Searching crystals that contain gallium for a wanted bulk modulus

Here is how I searched 14 crystals that contain gallium for a bulk modulus of 49.86 GPa, within 6.00 GPa. The runs used PBEsol in the unnamed code, one candidate at a time. Earlier calculations give the mean nearest-neighbour distance for each candidate:

```
candidate             mean nearest-neighbour distance (Å)
GaAgSnS4 (I-4)                                      2.338
LuGaO3 (R-3)                                        2.002
Ga2AsP (I-42d)                                      2.382
GaIrO4 (I4_1md)                                     1.928
Ga3B2P5 (R3m)                                       2.131
AlGaIn4P6 (P3m1)                                    2.459
Ga4SiGeS2 (I-4)                                     2.395
Al2Ga3InAs6 (C222)                                  2.469
AlGaIn2Sb4 (P-4m2)                                  2.708
Li3AlGa2O6 (C2/m)                                   1.984
GaIn3As2P2 (Pm)                                     2.488
Al3Ga2As5 (R3m)                                     2.454
Ga4In4Bi3SbAs4 (R3m)                                2.565
GaCuC2O6 (R-3)                                      1.454
```

For crystals that contain gallium, earlier results show a clear trend. A larger mean nearest-neighbour distance usually means a lower bulk modulus. So I picked candidates with that in mind. I started with Al3Ga2As5, which gave 71.16 GPa. Too high. Next was Ga4In4Bi3SbAs4, with a larger mean nearest-neighbour distance of 2.565 Å. The result was 48.97 GPa. This one fits, so I stopped here.